# Search over pressure for a given band gap of KLaHfTiO6 (F-43m)

Using VASP 6.6.1 with HSE03, a series of runs is made to locate the pressure at which the band gap of KLaHfTiO6 (F-43m) matches 3.64 eV to within 0.01 eV. Prior to these calculations, all structures had been relaxed using r2SCAN. Calculations can be run only at the following settings: 0, 2, 4, 6 and 8 GPa.

A first calculation at 0 GPa returns 3.58 eV.

Next is 4 GPa, which gives 3.64 eV. It was chosen because the first run, at an extreme of the range, gave a value below the target, so only one side of the range was left to search.

The search therefore stops at 4 GPa, where the value of 3.64 eV meets the target of 3.64 eV. In all, two runs were needed.